Here we search for the biaxial strain in the (001) plane that gives Hf2Au (I4/mmm) a density of states near the Fermi level of 0.398 states/eV per atom, within 0.010 states/eV per atom, using WC in GPAW. Only the settings 0, +1.5, +3 and +4.5 % are available for runs.

We start at 0 % and get 0.363 states/eV per atom.

The first result, taken at an end of the range, was too low. That leaves settings on one side only, so we go on with +1.5 %, which yields 0.399 states/eV per atom. This is within the tolerance, so the search stops here.